For InTe (rock salt), the aim is a Fermi velocity of 8.61 ×10⁵ m/s, within 0.01 ×10⁵ m/s, and the quantity to be varied is the strain along [111] under uniaxial stress. The calculations were carried out at the r2SCAN-L level in VASP 6.6.1. Calculations are, however, available only at -2.4, -1.2, 0, +1.2 and +2.4 %, so the answer must be drawn from these settings alone.

At 0 %, the calculation yields 8.56 ×10⁵ m/s. The result lies below the target, but one run cannot indicate the direction to move. A second run at −1.2 % gives 8.61 ×10⁵ m/s. This agrees with the target of 8.61 ×10⁵ m/s to within the tolerance, and the search ends after two runs.